This study addressed the strain along [010] under uniaxial stress required for a minimum direct gap of 0.69 eV in AlGa2As3 (Imm2), within 0.01 eV. The minimum direct gap was calculated with PBEsol using VASP. Only the settings 0, +1, +2 and +3 % were available for the calculations.

The starting point was 0 %, with a result of 0.89 eV.

An extreme setting was used first, and its result was too high. This left settings on one side only. Of these, +1 % was calculated next, with a result of 0.83 eV.

A straight line through the last two runs reached the target at about +3.3 %. The nearest available setting, +3 %, gave 0.69 eV.

This met the target of 0.69 eV within the tolerance, completing the search after three runs.